The question is which of 9 crystals of space group I4_1/amd has an elastic constant C11 of 246.9 GPa, within 10.0 GPa. I calculate the elastic constant C11 with PET-OMat-S in UPET, one candidate at a time. We already have the volume per atom for every candidate from earlier calculations. They are:

| candidate | volume per atom (Å³) |
|---|---|
| TiSiS4 | 19.69 |
| NiPd | 13.19 |
| HfNiN2 | 10.56 |
| MnB | 8.31 |
| SrAg2S2 | 24.49 |
| VPbO4 | 14.73 |
| ScCd2 | 22.01 |
| TaVC2 | 10.27 |
| TiB | 10.62 |

For crystals of space group I4_1/amd, earlier results show the elastic constant C11 mostly falling as the volume per atom rises. I use this to pick the next candidate.

I start with TiSiS4, which gives 117.1 GPa. The value is too low. Next is NiPd, with a smaller volume per atom of 13.19 Å³, and it gives 208.1 GPa. From the last two results, a straight line gives about 10.42 Å³ for the volume per atom. I take HfNiN2 (10.56 Å³), the nearest candidate left, and get 394.8 GPa. Too high, so I move to a larger volume per atom. TiB has 10.62 Å³ and comes out at 381.1 GPa. The search stops here. Going by the results and the rule that guides the search, the crystal we want has a volume per atom from 10.62 Å³ to 13.19 Å³. No remaining candidate falls there, and the nearest value I find is 208.1 GPa, for NiPd.